Which of 10 crystals that contain tin has a band gap of 1.698 eV, within 0.070 eV? We calculate the band gap for one candidate at a time with PBEsol in VASP 6.6.1. The table below shows the formation energy of each candidate, as found in earlier calculations.

| candidate | formation energy (eV/atom) |
|---|---|
| Cu3Pd3Sn2 (P-6m2) | -0.2937 |
| Ag2SnPbTe4 (I-4) | -0.0602 |
| Ti3SnO8 (R-3) | -2.6299 |
| HgSnH2O4 (Pmc2_1) | -1.1321 |
| HfSn3O8 (C2/m) | -2.2245 |
| Ge3SnO8 (C2/m) | -1.7562 |
| AgSn3 (P-6m2) | 0.0211 |
| Zn3Ag3GeSn (Pm) | 0.0712 |
| KLaSn2O6 (I-42m) | -2.2115 |
| ThSn (CsCl type) | -0.4603 |

Earlier results for crystals that contain tin link the two properties: a higher formation energy usually means a smaller band gap. We use this to choose.

Starting with HfSn3O8, we obtain 1.892 eV. This lies above the target. We move to a higher formation energy and pick KLaSn2O6 (-2.2115 eV/atom). It gives 1.694 eV. The target was 1.698 eV, and this crystal meets it. We stop after two runs.